**The biaxial strain in the (11-20) plane required for a prescribed volume per atom in LiTiS2 (P-3m1)**

At which biaxial strain in the (11-20) plane does LiTiS2 (P-3m1) attain a volume per atom of 15.07 Å³ within 0.03 Å³? I address this question with PBEsol in Quantum ESPRESSO 7.5. For this question I was limited to -0.8, 0, +0.8 and +1.6 %.

I begin at +1.6 %, where I find 15.63 Å³. At this point my result was too high. It is known that stretching a crystal usually gives it more volume, so the next setting I chose was +0.8 %, and it yielded 15.43 Å³. A linear estimate from the last two points gives about -0.64 %. I therefore run at -0.8 %, the nearest available setting, and get 15.05 Å³. The result agrees with 15.07 Å³ within the tolerance, which concluded the search. In total I made three runs.